Which of the 10 crystals of three elements has a density of 6.91 g/cm³, within 0.30 g/cm³, is found by calculating candidates in turn with PET-OMat-S in UPET.

For each candidate, the mean atomic mass is already available:

| candidate | structure | mean atomic mass (u) |
|---|---|---|
| InAlN2 | P4/mmm | 42.5 |
| V2Zn5In | C222 | 68.0 |
| Ga3InN4 | P6_3mc | 47.5 |
| La3YN4 | Pm-3m | 70.2 |
| TiMn2Ga5 | I4/mmm | 63.3 |
| GaAgSe2 | P-4m2 | 83.9 |
| Pt2RhIr | P3m1 | 171.3 |
| K5CuSb2 | R-3m | 62.8 |
| NbWC | P3m1 | 96.3 |
| Nb2Co3Ru3 | P-4m2 | 83.2 |

The choice is guided by earlier results for crystals of three elements: in these, a higher mean atomic mass mostly comes with a higher density. For Ga3InN4, the first candidate, the calculated density is 6.19 g/cm³. The last result is too low, so the next candidate has a higher mean atomic mass: TiMn2Ga5, with 63.3 u. It gives 7.18 g/cm³. This is the crystal that was looked for. The search took two runs.